For Ga2In2AsN3 (P3m1), which strain along [0001] under uniaxial stress gives a mean nearest-neighbour distance of 2.0635 Å, to within 0.0006 Å? Calculations with r2SCAN, run in VASP, will tell us. Calculations can only be run at the following settings: -1.6, -0.8, 0, +0.8 and +1.6 %.

We start at 0 %, which gives 2.0692 Å. Our value is too high. It is known that stretching a crystal usually moves its atoms apart, so the search continues with -1.6 %. This gives 2.0634 Å. As this falls within the tolerance, we stop the search, having made two runs in total. By interpolation between the runs, the setting for exactly 2.0635 Å is about -1.572 %.